For LaYO3 (C2/m), the minimum direct gap should reach 3.474 eV, within 0.010 eV. The thickness of a film with (001) faces needed is found with LDA in Quantum ESPRESSO. The choice is limited to 5.7, 11.4, 17.2 and 22.9 Å, since runs are possible only there.

At 11.4 Å, the first run gives 3.623 eV. This is too high, and one run does not show which way to go, so a second run follows at 22.9 Å. It gives 3.671 eV. Reversing direction, a run at 5.7 Å gives 3.478 eV. That is close enough to 3.474 eV. The search needed three runs in all.